Among 12 crystals of three elements, find one with a mean nearest-neighbour distance of 2.613 Å (tolerance 0.030 Å). Calculations: SevenNet-l3i5 in SevenNet, one candidate per run. Each candidate's mean atomic mass is known in advance:

```
candidate          mean atomic mass (u)
Si6Ge5Sn (P31m)                   54.20
Ta3SbO10 (Pmm2)                   58.90
NbAlO4 (P2/c)                     30.65
FeRu2Bi (Heusler)                116.74
FeNiPt2 (P-6m2)                  126.17
ZrHf2C3 (I4/mmm)                  80.71
Ta6InSn (Pm-3)                   164.90
NaInS2 (R-3m)                     50.48
YAlO3 (R3)                        32.78
GeSnPb2 (P3m1)                   151.44
W2Si3Ge (Pm)                      87.43
Al3As3N8 (Pm)                     29.84
```

Earlier results for crystals of three elements show that a higher mean atomic mass mostly goes with a larger mean nearest-neighbour distance, which guides the choice here.

The first candidate is Ta6InSn, with a mean nearest-neighbour distance of 2.732 Å.

Too high. A lower mean atomic mass should help, so GeSnPb2 (151.44 u) comes next and yields 2.808 Å.

GeSnPb2 breaks the rule of thumb and moves away from the target. The mean atomic mass isn't everything. Since the value is too high, the next candidate is FeNiPt2, whose mean atomic mass is lower (126.17 u). Result: 2.603 Å.

That is the one, so no further candidates need to be checked.